## Search among crystals that contain aluminium by minimum direct gap

Which of 9 crystals that contain aluminium has a minimum direct gap of 1.6 eV, within 0.1 eV? The minimum direct gap is calculated for one candidate at a time with LDA in SIESTA 5.4.2.

Known values of mean nearest-neighbour distance, from earlier calculations, are collected in the table below for all candidates.

| candidate | mean nearest-neighbour distance (Å) |
|---|---|
| Al2InN3 (Immm) | 2.0368 |
| AlN (R3m) | 1.8782 |
| Al5GaN6 (P3m1) | 1.8851 |
| Al2SeS2 (P-3m1) | 2.2616 |
| Al2Se3 (P-3m1) | 2.4948 |
| Y3Al2InN6 (P3m1) | 2.0557 |
| ZnAl2SnN4 (Pm) | 1.9108 |
| InAlSb2 (Pmc2_1) | 2.6874 |
| Al3Ga3P5N (Pmm2) | 2.2694 |

Among crystals that contain aluminium, a larger mean nearest-neighbour distance has mostly gone with a smaller minimum direct gap in earlier results, and the search uses this as a guide. The search begins with Al2InN3, which gives 2.4 eV. With the value above the target, Al2SeS2 is tried next for its larger mean nearest-neighbour distance of 2.2616 Å. The result is 0.5 eV. From a linear estimate through the last two results, the target lies near a mean nearest-neighbour distance of 2.1315 Å. The closest remaining candidate is Y3Al2InN6, at 2.0557 Å, which gives 1.4 eV. In total, three runs were made. The results of those runs and the rule used to choose candidates suggest that the wanted crystal should have a mean nearest-neighbour distance from 2.0368 Å to 2.0557 Å. No candidate left untried lies in that range. The closest result was 1.4 eV, for Y3Al2InN6.